Which of 13 crystals of space group P6_3mc has an elastic constant C11 of 85.6 GPa, within 6.0 GPa, is examined here with PET-OMAD-S in UPET 0.3.1, the elastic constant C11 being calculated for one candidate at a time.

The following table lists the candidates together with their mean nearest-neighbour distance, taken from earlier calculations.

| candidate | mean nearest-neighbour distance (Å) |
|---|---|
| NaHgP | 2.6168 |
| KSnBi | 3.1799 |
| LiLaGe | 2.8244 |
| KSnSb | 3.0973 |
| HgCdTe2 | 2.8156 |
| HgZnTe2 | 2.6808 |
| KSnAs | 2.9002 |
| ZnHgS2 | 2.3739 |
| NaSnAs | 2.8067 |
| MgHgPtSi | 2.6416 |
| KSnP | 2.8095 |
| VSiC2 | 1.9033 |
| CdHgS2 | 2.5302 |

For crystals of space group P6_3mc, it is known from earlier results that the elastic constant C11 is mostly lower where the mean nearest-neighbour distance is larger. This relation served as a guide in the search.

1. A value of 53.2 GPa is found for the first candidate, HgCdTe2.
2. The value is too low, and HgZnTe2, having a smaller mean nearest-neighbour distance of 2.6808 Å, is therefore examined. It gives 62.9 GPa.
3. A straight line through the last two results places the target at a mean nearest-neighbour distance of about 2.3653 Å. Of the remaining candidates, ZnHgS2 comes nearest (2.3739 Å) and gives 91.0 GPa.

This crystal meets the target within the tolerance and is thus the one being looked for.